Selecting from crystals that contain selenium by Debye temperature

The aim is to find, among 11 crystals that contain selenium, a crystal whose Debye temperature is 170.66 K to within 7.00 K. Candidates are calculated one after another using PBEsol in VASP 6.6.1.

For all candidates, the mean atomic mass is available in advance, as follows.

| candidate | structure | mean atomic mass (u) |
|---|---|---|
| Mg3ZnSe4 | R-3m | 56.77 |
| Cd4TeSeS2 | I-42m | 90.04 |
| K8Te3Se | Pm-3m | 64.55 |
| Ba2Se3S | P1 | 90.61 |
| Be2Cd3Se4S | I-4m2 | 70.32 |
| Y3BiSeSO4 | Amm2 | 65.07 |
| Mg2TeSe | R-3m | 63.80 |
| MgCd2SeS2 | P3m1 | 65.37 |
| Cd2HgSe3 | P3m1 | 110.39 |
| Sr3MgSe4 | Pm-3m | 75.38 |
| Sr2PtSeO6 | C2/m | 54.53 |

Previous calculations on crystals that contain selenium show that a lower Debye temperature is mostly found together with a higher mean atomic mass. The next candidate is chosen with this in mind.

Calculation begins with Cd4TeSeS2, which gives 188.04 K. The last value being too high, Ba2Se3S follows, with a higher mean atomic mass of 90.61 u. It returns 173.81 K. This crystal therefore meets the requirement, and the search concludes after two runs.